# Tuning the minimum direct gap of SiGeO4 (Cc) by biaxial strain in the (001) plane

Calculations with revPBE, done in SIESTA, are used to find the biaxial strain in the (001) plane at which the minimum direct gap of SiGeO4 (Cc) comes to 4.06 eV, within a tolerance of 0.01 eV. For reference, the available settings are -1.6, -0.8, 0, +0.8 and +1.6 %, and no others.

A first run is made at 0 %. The result is 4.08 eV. That lies too high. To see how the value responds, a second run follows at +0.8 %, giving 4.06 eV. The value is now close enough to 4.06 eV, and the search ends after two runs.